The task was to find a crystal with a minimum direct gap of 1.83 eV, within 0.10 eV, among 11 crystals of space group C2. Calculations used PBEsol in VASP, one crystal after another.

Earlier work had computed the mean nearest-neighbour distance for all candidates. The values follow.

| candidate | mean nearest-neighbour distance (Å) |
|---|---|
| Si3Ge3N8 | 1.7633 |
| Ga2Cu2SeS3 | 2.2892 |
| ScGaSi2O7 | 1.7060 |
| ZnAl2Te2Se2 | 2.4870 |
| Li4YVO6 | 1.9668 |
| Na4SiCS6 | 2.2003 |
| NaV2BiO7 | 1.8138 |
| LaYTa2O8 | 1.9784 |
| ZrTi2O6 | 1.8235 |
| Si3TeO8 | 1.6489 |
| GaPSe2S2 | 2.1538 |

We relied on a trend seen in crystals of space group C2. Where the mean nearest-neighbour distance was larger, the minimum direct gap was mostly smaller. The next candidate was picked on that basis. First came Si3TeO8. Its minimum direct gap was 3.89 eV. Too high. The next candidate needed a larger mean nearest-neighbour distance. GaPSe2S2 had 2.1538 Å and gave 1.81 eV. The crystal matched the target. We stopped here.